## Choosing the pressure for a wanted volume per atom of AlBN2 (Pmmn)

Question: at which pressure does the volume per atom of AlBN2 (Pmmn) reach 9.11 Å³, within 0.04 Å³? Calculations with rev-vdW-DF2 in VASP 6.6.1 answer it. The only available settings are 0, 2, 4 and 6 GPa.

A first run at 0 GPa yields 9.48 Å³. Pressure lowers the volume per atom. With the current value too high, the next setting is 4 GPa, which yields 8.87 Å³. A straight line through the last two runs reaches the target at about 2.4 GPa. The nearest available setting, 2 GPa, gives 9.13 Å³. The result is within tolerance, which ends the search after three runs.